# Finding the pressure at which Cu2SeS (P3m1) reaches a target density

Using VASP 6.6.1 with PBE, runs at several settings were made to find the pressure at which the density of Cu2SeS (P3m1) is 6.324 g/cm³, within 0.050 g/cm³. Only the settings 0, 5, 10, 15 and 20 GPa were available for the runs.

The search begins at 0 GPa, where the result is 5.269 g/cm³. Physics gives a clear hint here: pressure raises the density. With the value too low, the next setting to try was 5 GPa, and it produced 5.598 g/cm³. Drawing a straight line through the last two results, the target would be reached at about 16.0 GPa. The closest setting available is 15 GPa, and it gives 6.121 g/cm³. A linear estimate from the last two runs puts the target near 18.9 GPa, so I chose the nearest available setting, 20 GPa, where the result is 6.334 g/cm³. This value is sufficiently close to the target, and so no further runs were needed.